At what biaxial strain in the (100) plane does FeB (Pnma) have an in-plane stress of −4.800 GPa, within 1.000 GPa? This is determined by calculation, using PBE in VASP 6.6.1. Runs are limited to -2.4, -1.2, +1.2 and +2.4 %, and no intermediate settings are available.

Starting at +2.4 %, the value obtained is 9.420 GPa.

The value so far is too high. Since more stretching needs more tensile stress, the next setting is −1.2 %, on the side this indicates. It gives −5.397 GPa.

This is within tolerance of the target, so the search ends after two runs.

For exactly −4.800 GPa, interpolation between the runs gives a setting of about −1.05 %.